# Which of the crystals of three elements has the wanted density

I wanted one of 11 crystals of three elements with a density of 6.15 g/cm³, within 0.10 g/cm³. The candidates were calculated one by one with PBE in Quantum ESPRESSO 7.5. Here are the candidates with their known mean atomic mass:

| candidate | structure | mean atomic mass (u) |
|---|---|---|
| RbNaF2 | R-3m | 37 |
| InBN2 | P-4m2 | 38 |
| HfTiSi2 | Pmmm | 71 |
| MnNiO2 | P2/m | 36 |
| MoSO6 | P4/mmm | 28 |
| MnAl4Ag | I4/mmm | 45 |
| TiWN2 | P4/mmm | 65 |
| CdCuO2 | R3m | 52 |
| CdCu2O3 | I-4m2 | 48 |
| PbClF | P4/nmm | 87 |
| Ge2SiN4 | Cc | 33 |

The earlier results for crystals of three elements point to a trend: a higher mean atomic mass mostly goes along with a higher density. That's what guides the choice here.

The first calculation is for MnAl4Ag. It gives 4.25 g/cm³. Too low means going to a higher mean atomic mass. For TiWN2 (mean atomic mass 65 u) the result is 10.87 g/cm³. The linear estimate from the last two results is a mean atomic mass of about 51 u. CdCuO2 comes closest among those left, with 52 u, and gives 6.09 g/cm³. This one meets the target of 6.15 g/cm³, so the search ends here after three runs.